We look for an effective electron mass of 0.59 mₑ, within 0.08 mₑ, among 8 crystals that contain chromium. Each candidate is calculated separately. The method is PBE, the unnamed program.

Below is the band gap of each candidate, as found in earlier calculations.

| candidate | structure | band gap (eV) |
|---|---|---|
| CsLiCrO4 | F-43m | 2.860 |
| Zn2Cr3AlS8 | R-3m | 0.416 |
| CrAl3Cd2S8 | R-3m | 1.447 |
| CrAlCdS4 | Imma | 1.069 |
| Ca2CrWO8 | I-4m2 | 2.801 |
| MnCr2S4 | spinel | 0.372 |
| Cr3AlCd2S8 | R-3m | 0.768 |
| Cr2CdS4 | spinel | 0.503 |

We choose the next candidate with a rule from earlier results. For crystals that contain chromium, the effective electron mass is mostly larger when the band gap is larger. The search begins with CrAlCdS4, which gives 0.41 mₑ. Too low. We need a larger band gap, so we take CrAl3Cd2S8 (1.447 eV). It gives 0.64 mₑ. With this crystal the search is complete.